We want to find the share of As replaced by P at which GaAs (zinc blende) has a lattice parameter a of 5.6978 Å, within 0.0100 Å. The runs are done with PBE+D3(BJ) in CP2K 2026.2. Keep in mind that calculations are available only at 0, 25, 50, 75 and 100 %, so the answer has to be one of these settings.

A first run at 25 % gives 5.6333 Å. This is too low, and one run does not tell us which way to go. A second run at 0 % gives 5.6918 Å. This meets the target of 5.6978 Å within the tolerance, so no further runs are needed.